This study searches 10 point defects in crystals that contain indium for a defect formation energy of 2.153 eV within 0.200 eV. Each candidate is evaluated in turn with SevenNet-l3i5+D3(BJ) as implemented in SevenNet 0.13.0. For each candidate, the outward shift of the neighbours is already available from earlier calculations and is reported below.

```
candidate	crystal structure	defect	mean outward shift of neighbours (Å)
ScGaInN3	Imm2	Ga vacancy, −2.4% biaxial strain in the (001) plane, cell of 29 atoms	0.32
InHO2	Pmn2_1	In vacancy, cell of 31 atoms	0.16
InAgSe2	P-4m2	Ag-on-In antisite, cell of 32 atoms	-0.02
Sc2Al3InN6	Cm	In-on-Al antisite (site 2 of 3), cell of 36 atoms	0.13
ScInN2	P4/mmm	N vacancy (next to 4 In and 2 Sc), cell of 31 atoms	-0.02
Ga2In2Se3S	P3m1	S vacancy, cell of 31 atoms	0.32
In4PN3	P-43m	P vacancy, cell of 31 atoms	-0.30
GaIn3Te2Se2	P3m1	Ga-on-Te antisite (next to 3 In), cell of 32 atoms	-0.29
ScAlIn2O6	R3	Al-on-Sc antisite, cell of 40 atoms	-0.12
ScInAu2O4	P-3m1	O vacancy (next to 1 Au and 3 Sc), cell of 31 atoms	-0.16
```

Previous results for point defects in crystals that contain indium reveal a positive correlation: those with a larger outward shift of the neighbours mostly exhibit a higher defect formation energy. This informs the order of evaluation. The Al-on-Sc antisite in ScAlIn2O6 is calculated first and gives 1.629 eV. As this falls short of the target, a crystal with a larger outward shift of the neighbours is chosen next: the Ag-on-In antisite in InAgSe2, with −0.02 Å, which gives 2.219 eV. As this matches the target within the tolerance, the crystal sought has been found and the search terminates.